Aim: find the shear strain between [1-100] and [11-20] at which BP (wurtzite) has a minimum direct gap of 2.481 eV (tolerance 0.060 eV). Method: rSCAN, run in GPAW. Calculations are limited to the settings 0, +2.25, +4.5 and +6.75 %.

Starting at 0 % gives 2.890 eV. An end setting was used first and its value is too high. Only one side is left to search, and +2.25 % comes next, with 2.631 eV. The last two runs, joined by a straight line, meet the target at roughly +3.6 %. Using +4.5 %, the nearest available, gives 2.307 eV. Neither +2.25 % nor +4.5 % is within tolerance, though the target (2.481 eV) lies between their results and the two are neighbouring settings. The closer of the two is +2.25 %, with 2.631 eV. By straight-line interpolation the target would be reached near +3.3 %.